Target lattice parameter a for Ge4Te3Se (Pm): search over pressure

The question for Ge4Te3Se (Pm) is which pressure gives a lattice parameter a of 4.106 Å within 0.010 Å. Runs with r2SCAN in VASP 6.6.1 settle it. The available runs cover 0, 2, 4 and 6 GPa and no other settings.

The first run, at 0 GPa, gives 4.377 Å. The current result is too high, and pressure usually shortens the lattice parameters. The search accordingly continues with 4 GPa and obtains 4.167 Å. From the last two runs, a linear estimate gives 5.2 GPa. At 6 GPa, the closest available setting, the result is 4.105 Å. The result is close enough to 4.106 Å, and no further runs are needed.